This section follows a search among 12 crystals that contain niobium for a formation energy of -2.302 eV/atom, within 0.100 eV/atom, in which the candidates are calculated one at a time with PBE in VASP 6.6.1. The mean nearest-neighbour distance of each candidate is already known from earlier calculations and is listed in the following table.

\begin{tabular}{lrr}
\hline
candidate & structure & mean nearest-neighbour distance (Å) \\
\hline
HfNbCN & P4/mmm & 2.25 \\
TiNbW2O8 & Cmmm & 2.00 \\
Nb2Si2C3 & I4/mmm & 2.10 \\
Hf2Nb & P-3m1 & 2.94 \\
Na2NbSbO6 & R3 & 2.05 \\
TiNbFe4 & F-43m & 2.53 \\
TaNbSiGe & Pmmm & 2.63 \\
Nb2AsP & Pc & 2.57 \\
TaNbO5 & Cmcm & 1.92 \\
NbIr2WO8 & Pmmm & 2.00 \\
TaNbSe5 & Cmcm & 2.45 \\
Nb3V3Fe2 & R3m & 2.59 \\
\hline
\end{tabular}

The candidates are chosen with a rule drawn from earlier results for crystals that contain niobium, in which those with a larger mean nearest-neighbour distance have mostly shown a higher formation energy.

For the first candidate, Nb2AsP, the formation energy is found to be -0.844 eV/atom.

This is too high, so a crystal with a smaller mean nearest-neighbour distance comes next: Nb2Si2C3, whose mean nearest-neighbour distance is 2.10 Å. It gives 0.438 eV/atom.

The result for Nb2Si2C3 has moved away from the target, against the rule of thumb, so the mean nearest-neighbour distance cannot be all that counts. The search nevertheless goes on. Since the result exceeds the target, we turn to a smaller mean nearest-neighbour distance and take TaNbO5, with 1.92 Å, which gives -2.676 eV/atom.

Being too low, this points towards a larger mean nearest-neighbour distance. The candidate Na2NbSbO6, with a mean nearest-neighbour distance of 2.05 Å, gives -2.060 eV/atom.

Since the result exceeds the target, we turn to a smaller mean nearest-neighbour distance and take TiNbW2O8, with 2.00 Å, which gives -2.335 eV/atom.

With this value inside the tolerance, the crystal in question has been found.